### Finding a crystal with a given lattice parameter b among crystals of space group P2_1 that contain ruthenium

Aim of this series: pick out, from 11 crystals of space group P2_1 that contain ruthenium, a crystal with a lattice parameter b of 4.7428 Å within 0.0200 Å, calculating one candidate at a time with PET-OMat-S in UPET.

Candidates, with their mean atomic mass already known:

```
candidate  mean atomic mass (u)
CoRuSi2                    54.0
GaRu2Bi                   120.2
PdRuSiGe                   77.1
CoRuSiGe                   65.2
Ru2SiGe                    75.7
Ru2TeSe3                   94.4
GaRu2P                     75.7
NiRuGe2                    76.3
PdRuSi2                    65.9
PdRuGe2                    88.2
Al2CoRu                    53.5
```

Among crystals of space group P2_1 that contain ruthenium, a higher mean atomic mass had mostly gone with a larger lattice parameter b in earlier results. The search was steered by this.

1. First candidate: PdRuSiGe. Its lattice parameter b came out as 4.7859 Å.
2. Above target, so the search went to Ru2SiGe, whose mean atomic mass of 75.7 u is lower. Result: 4.8116 Å.
3. The result for Ru2SiGe moved away from the target, against the rule of thumb, so the mean atomic mass was not all that counted. The search went on. Result too high. Moved to a lower mean atomic mass with PdRuSi2 (65.9 u): 4.7463 Å.

That matched the target of 4.7428 Å within the tolerance, and the search among crystals stopped here.